**Progress on finding the biaxial strain in the (001) plane that gives AlB3PN3 (Cm) the wanted mean nearest-neighbour distance**

The question for this part of the work was at what biaxial strain in the (001) plane the mean nearest-neighbour distance of AlB3PN3 (Cm) comes to 1.5856 Å, within 0.0006 Å. We answered it with PBEsol calculations in VASP. The set of settings we were able to run comprises 0, +1, +2 and +3 % and nothing else.

A first run at 0 % yielded 1.5738 Å. The value obtained so far was too low, and since stretching a crystal usually moves its atoms apart, the search moved to +1 %, which gave 1.5777 Å.

A straight line through the last two runs reaches the target at about +3.0 %. The nearest available setting is +3 %, and the run there gave 1.5853 Å. That is close enough to the target of 1.5856 Å, and no further runs were needed.